# Strain along [100] under uniaxial stress needed for a given uniaxial stress in Zr2HfNbO8 (Pmm2)

At what strain along [100] under uniaxial stress is the uniaxial stress of Zr2HfNbO8 (Pmm2) equal to -7.83 GPa, within 0.80 GPa? PBEsol calculations in VASP 6.6.1 give the answer. Runs are possible only at the following settings: -3, -1.5, +1.5 and +3 %.

Starting at +3 % gives 7.53 GPa.

So far the result is too high. Because more stretching needs more tensile stress, the search moves to +1.5 %, which gives 3.87 GPa.

The last two results, joined by a straight line, hit the target at about -3.3 %. A run at -3 %, the nearest setting, gives -8.30 GPa.

The result lies within the tolerance, so no further run is needed.

The runs, in the order in which they were carried out, are as follows.

| strain (%) | uniaxial stress (GPa) |
|---|---|
| 3 | 7.53 |
| 1.5 | 3.87 |
| -3 | -8.30 |